At what biaxial strain in the (0001) plane does the maximum zone-centre phonon frequency without LO shift of Bi2Te3 (R-3m) come to 145.5 cm⁻¹, within a tolerance of 0.4 cm⁻¹? Calculations with LDA in CP2K are used to find out. Calculations for this entry are available only at -1.6, -0.8, 0, +0.8 and +1.6 %.

At +0.8 %, the starting point, the calculation yields 138.9 cm⁻¹. That falls short of the target, but one run alone does not reveal the direction to take. A second run at 0 % yields 141.1 cm⁻¹.

By a linear estimate from the last two runs, the target should lie near −1.60 %. Using the closest available setting, −1.6 %, gives 145.3 cm⁻¹. With this the result falls inside the tolerance, so no further runs are needed.